For In3AsP2 (Pmm2), the task is to tune the biaxial strain in the (001) plane until the band gap is 1.43 eV to within 0.01 eV. The calculations were done with PBE0 in VASP. Structural relaxation was done separately, with r2SCAN, before any of these values were calculated. Only -2, -1, 0, +1 and +2 % are available as settings for the runs, so intermediate values can't be checked directly.

I started at 0 % and got 1.65 eV. The value is above the target, but a single run doesn't show the direction. A second run at -1 % gives 1.67 eV. That moved the wrong way, so the next run is on the other side, at +1 %. It gives 1.55 eV. The linear estimate from the last two runs is about +3.0 %. I used the nearest available setting, +2 %, and got 1.43 eV. That sits within the tolerance of the target, so no further runs are needed. Total: four runs.